**Finding the biaxial strain in the (001) plane that gives Y3In5N8 (Cmm2) a target minimum direct gap**

This workflow looks for the biaxial strain in the (001) plane that brings the minimum direct gap of Y3In5N8 (Cmm2) to 1.058 eV, with a tolerance of 0.030 eV. The calculations use rVV10 in VASP. The calculations start from structures that were relaxed earlier with LDA. Runs are available only at the following settings: -2.4, -1.2, 0, +1.2 and +2.4 %.

A first run is made at 0 %. It gives 1.186 eV. The value is too high. Since one run alone does not tell which direction lowers it, a second run follows at +1.2 %, giving 1.046 eV. With this result inside the tolerance, the workflow stops, having used two runs in total.